# Screening crystals that contain yttrium for a specified band gap

Exercise: which of 13 crystals that contain yttrium has a band gap of 2.9 eV, within 0.2 eV? The band gap is calculated with r2SCAN in GPAW 26.7.0, one candidate at a time. A separate method, PBEsol, was used to relax the structures first.

For each candidate, the mean atomic mass is given:

| candidate | mean atomic mass (u) |
|---|---|
| YAlGaN3 (Cm) | 37.9 |
| Y2ScAlO6 (P4/mmm) | 34.6 |
| YCrGe3 (P6_3/mmc) | 71.8 |
| Ba2YTaO6 (Fm-3m) | 64.1 |
| YZrPt4 (F-43m) | 160.1 |
| YAlO3 (Imma) | 32.8 |
| YScO3 (R3c) | 36.4 |
| YSc3InN5 (Cm) | 40.9 |
| Y2GaBN4 (Pm) | 39.3 |
| YNi2P2 (I4/mmm) | 53.6 |
| YTl (CsCl type) | 146.6 |
| YN (rock salt) | 51.5 |
| YAlN2 (P3m1) | 36.0 |

For crystals that contain yttrium, earlier results show that those with a higher mean atomic mass mostly have a smaller band gap, so the choice follows mean atomic mass.

We start with YN: 0.6 eV.

Since the value is too low, YAlO3 follows, its mean atomic mass being lower at 32.8 u. It yields 5.0 eV.

The last two results, on a straight line, meet the target at a mean atomic mass of about 41.7 u. Nearest among those left: YSc3InN5, 40.9 u, giving 1.1 eV.

Linear estimate from the last two results: a mean atomic mass of about 37.2 u. The closest remaining candidate is YAlGaN3, at 37.9 u. It gives 2.8 eV.

This is the crystal sought, found after four runs.